# Screening crystals of four elements for a target density

Which of 8 crystals of four elements has a density of 6.087 g/cm³, within 0.100 g/cm³? The density is calculated with LDA in ABINIT, one candidate at a time. The mean atomic mass of each candidate, known beforehand, is listed below.

```
candidate          mean atomic mass (u)
Al2InSbP2 (I-4m2)                 58.75
Si2GeSnO8 (Cmmm)                  31.29
ScAl4GaN6 (P3m1)                  25.55
YAl2InO6 (R32)                    35.37
Sr2TaAlO6 (Fm-3m)                 47.92
TaAlGe2O8 (I-4m2)                 40.10
Pb3TeSeS (P3m1)                  143.37
AlB2AsP2 (I-4m2)                  30.91
```

In earlier results for crystals of four elements, mean atomic masses and densities mostly rise together: a higher mean atomic mass, a higher density. The selection follows this trend.

1. Starting with Sr2TaAlO6, the density comes out at 7.038 g/cm³.
2. The value exceeds the target, so the next candidate has a lower mean atomic mass. ScAl4GaN6, at 25.55 u, gives 3.900 g/cm³.
3. A straight line through the last two results puts the target at a mean atomic mass of about 41.14 u. Nearest among the rest is TaAlGe2O8 (40.10 u), which gives 6.550 g/cm³.
4. A straight line through the last two results gives a target mean atomic mass of about 37.56 u. YAl2InO6, at 35.37 u, is the closest one left and yields 6.078 g/cm³.

This crystal matches the target value 6.087 g/cm³, so the search stops after four runs.